Searching crystals that contain niobium for a target density

Among 11 crystals that contain niobium, we searched for one with a density of 5.6 g/cm³, within 0.3 g/cm³, calculating the density with r2SCAN in VASP 6.6.1 for one candidate at a time. The previously known mean atomic mass of the candidates is tabulated below.

| candidate | mean atomic mass (u) |
|---|---|
| Ba2ScNbSe6 (Fm-3m) | 88.6 |
| TiTa2NbSi4 (Pmm2) | 76.9 |
| Zr2TaNb2N5 (Imm2) | 61.9 |
| ScNbO4 (I-4m2) | 33.6 |
| NbW2CN2 (Amm2) | 83.4 |
| NbPb2BiO6 (I4/m) | 81.2 |
| TiNb3Al2Rh6 (P-3m1) | 83.2 |
| TaNb3C4 (Pmmm) | 63.5 |
| NbRuO4 (Cmmm) | 43.0 |
| Nb2W3Mo3 (R-3m) | 128.1 |
| Ti5NbC2N2 (C2) | 38.4 |

For crystals that contain niobium, earlier results indicated that the density was mostly higher when the mean atomic mass was higher. The choice of candidates followed this trend.

1. For Zr2TaNb2N5, calculated first, the density came out as 9.1 g/cm³.
2. Since the value exceeded the target, the next candidate was chosen with a lower mean atomic mass. The calculation for ScNbO4 (33.6 u) yielded 4.2 g/cm³.
3. From a straight line through the two latest results, the target was expected near a mean atomic mass of 41.7 u. We therefore calculated NbRuO4, with 43.0 u, and obtained 6.4 g/cm³.
4. A linear estimate from the last two results indicated a mean atomic mass of about 39.6 u. The nearest remaining candidate, Ti5NbC2N2 (38.4 u), yielded 5.4 g/cm³.

The search among crystals ended here, as this candidate matched the target within the tolerance.